The biaxial strain in the (001) plane at which the strain normal to the plane of TiZn (CsCl type) attains 2.455 %, to within 0.200 %, is to be determined. For this purpose, calculations are carried out with PBEsol using VASP 6.6.1. The settings open to calculation are restricted to -1.6, -0.8, +0.8 and +1.6 %.

The search is begun at +0.8 %, where −1.043 % is obtained.

Because the current result is too low and a crystal that is stretched in a plane usually gets thinner across it, the search proceeds to −1.6 %. The value found there is 2.407 %. The tolerance is thereby met, and no further runs are needed.